### Screening of crystals of space group Pm for bulk modulus

The search seeks, among 11 crystals of space group Pm, one with a bulk modulus of 43.8 GPa to within 5.0 GPa, calculating each candidate in turn with SevenNet-0 in SevenNet. From earlier calculations, the candidates have the following volumes per atom.

| candidate | volume per atom (Å³) |
|---|---|
| Ni6Si5Ge | 11.98 |
| Ti3Co2NiSiGe2 | 13.59 |
| Zr3PtSi4 | 17.38 |
| Hf2GeN4 | 14.92 |
| Ga2In2SbP3 | 25.34 |
| Mn3Co4WP4 | 11.53 |
| CoPtSiGe | 14.07 |
| Si4GeSnN8 | 11.89 |
| CoPdSiGe | 13.94 |
| TiTaNb2O8 | 11.88 |
| In8As5P3 | 28.23 |

Among crystals of space group Pm, a larger volume per atom has mostly gone with a lower bulk modulus in earlier results. The choice of candidates follows this rule. For Ni6Si5Ge, the first candidate, the bulk modulus comes out as 170.4 GPa. Too high, so the search turns to a larger volume per atom, choosing In8As5P3 (28.23 Å³), which gives 46.7 GPa. This crystal meets the criterion, and the search concludes after two runs.